Target: volume per atom of ZnSe (zinc blende) equal to 22.91 Å³, tolerance 0.01 Å³. Variable: strain along [110] under uniaxial stress. Method: Stillinger-Weber. Program: LAMMPS 22 Jul 2025. Runs are available only at the following settings: 0, +0.75, +1.5 and +2.25 %.

The first run is made at +2.25 % and gives 22.97 Å³.
Because stretching a crystal usually gives it more volume, and the value obtained so far is too high, the search moves to +0.75 %. This run gives 22.84 Å³.
From a linear estimate the target lies at about +1.56 %. At +1.5 %, the nearest available setting, the value is 22.91 Å³.
The result agrees with the target of 22.91 Å³ within the tolerance. The search is complete after three runs.